Out of 15 crystals that contain aluminium, I want one whose Young's modulus comes to 141.60 GPa within 8.00 GPa. The calculations use PBEsol in VASP, and I do them for one candidate at a time. I collected the formation energy of the candidates from earlier calculations in the following table.

| candidate | structure | formation energy (eV/atom) |
|---|---|---|
| Al2GaInSbAsP2 | Cm | −0.2479 |
| AlCuTe2 | Pmn2_1 | −0.2342 |
| TiAlCuIr | F-43m | −0.6597 |
| AlPd3 | Cu3Au type | −0.6292 |
| Al3Rh | Cu3Au type | −0.4914 |
| ScAlIn2N4 | Cmmm | −0.6546 |
| Al2O3 | R-3c | −3.1493 |
| Al3SbAs2 | Imm2 | −0.3076 |
| AlAg | NiAs type | −0.0756 |
| VAlO4 | Cmcm | −2.6932 |
| TaAl3Ni2 | P4/mmm | −0.5422 |
| Ti2Al5W | P4/mmm | −0.2841 |
| NaLi3Al4O8 | C2 | −2.7321 |
| Al4As3P | P3m1 | −0.4591 |
| AlGaIn2As3P | Cm | −0.2774 |

Earlier results for crystals that contain aluminium show that those with a higher formation energy mostly have a lower Young's modulus. This relation guides the choice among the candidates.

I began with TiAlCuIr. Its Young's modulus comes out as 159.87 GPa. Above the target, so next comes Al4As3P, whose formation energy is higher at −0.4591 eV/atom. It gives 100.70 GPa. A straight line through the last two results puts the target at a formation energy of about −0.5978 eV/atom. Of the remaining candidates, AlPd3 comes nearest (−0.6292 eV/atom), and it gives 171.83 GPa. That is too high, so the next candidate should have a higher formation energy. I chose Al3Rh, whose formation energy is −0.4914 eV/atom. It gives 140.39 GPa. This crystal meets the criterion, so I stopped after four runs.